Question: at which strain along [100] under uniaxial stress does the density of AlGa2N3 (Cm) reach 5.18 g/cm³, within 0.01 g/cm³? Calculations with PET-MAD-S 1.6 in UPET are used to answer it. Only the following settings can be checked: -1.5, 0, +1.5 and +3 %.

The first run, at 0 %, gives 5.22 g/cm³.

Current result: too high. It is known that stretching a crystal usually lowers its density. That points to +1.5 %, which gives 5.18 g/cm³. The result meets the target (5.18 g/cm³) within tolerance. Search complete.